Identifying a crystal with a chosen minimum direct gap among crystals that contain silicon

The minimum direct gap is to be calculated, candidate by candidate, for 12 crystals that contain silicon until one matches 4.3 eV within 0.2 eV. All runs use optB88-vdW in CP2K 2026.2. All structures had been relaxed with PBEsol prior to these calculations.

Known values of mean atomic mass for the candidates are as follows.

```
candidate  structure  mean atomic mass (u)
SiC         wurtzite                 20.05
Si4Sn            R3m                 46.21
SiGe            C2/m                 50.36
Si4SnC5         P3m1                 29.11
TiSi5C6         P3m1                 21.70
ZrSiC2           R3m                 35.83
KAlSiO4         P6_3                 22.59
Si4Ge            R3m                 36.99
Al2Si2O7        C2/c                 20.19
Si3Ge3N8          P3                 29.59
MgSiN2           R3m                 20.10
FeSi           P2_13                 41.97
```

Guided by earlier results for crystals that contain silicon, in which the minimum direct gap is mostly smaller where the mean atomic mass is higher, the search proceeds accordingly.

1. The search begins with FeSi. Its calculated minimum direct gap is 0.2 eV.
2. The value is too low. Next comes SiC, with a lower mean atomic mass of 20.05 u, giving 4.2 eV.

With the target of 4.3 eV met, this crystal is the one sought, found after two runs.